Finding the biaxial strain in the (001) plane that brings Al3Ga2As5 (I-4m2) to a chosen density

To find where the density of Al3Ga2As5 (I-4m2) comes to 4.40 g/cm³, within 0.01 g/cm³, we vary the biaxial strain in the (001) plane and calculate each setting with GFN1-xTB in tblite. We can compute the crystal only at -1.6, -0.8, 0, +0.8 and +1.6 %.

The first run, at +1.6 %, gives 4.32 g/cm³. The value so far is too low. Since stretching a crystal usually lowers its density, the next run moves to 0 %, which gives 4.37 g/cm³. A straight line through the last two runs reaches the target at about −0.96 %. The nearest available setting is −0.8 %, and it gives 4.40 g/cm³. This one is within the tolerance, and the search finishes.